For MgZn5O6 (C2) we search for the share of Zn replaced by Cd that gives a mean nearest-neighbour distance of 2.00 Å within 0.01 Å. Each run is a SevenNet-0+D3(BJ) calculation in SevenNet. Calculations can be done at 0, 20, 60, 80 and 100 %, and at no other setting.

Starting point: 100 %, which gives 2.12 Å.
The first run sat at one end of the available range and came out too high, so only settings on one side remain. The next run uses 60 % and gives 2.05 Å.
From the last two runs, a straight line predicts the target at roughly 31 %. The nearest setting on offer is 20 %. It yields 2.00 Å.
This is close enough to the target of 2.00 Å, and the search stops after three runs.